**RbKIBr (P4/mmm): band gap against biaxial strain in the (110) plane**

At which biaxial strain in the (110) plane does the band gap of RbKIBr (P4/mmm) come to 4.012 eV? The answer is found by calculations with PBEsol in VASP. A deviation of up to 0.005 eV is accepted. Calculations are restricted to the settings -1.6, -0.8, 0, +0.8 and +1.6 %.

The first run is at 0 %. It gives 3.989 eV.

The target is higher than this result. A second point is needed to find the direction. At −0.8 %, the value is 4.013 eV.

The result matches the target of 4.012 eV within the tolerance. No further runs are needed.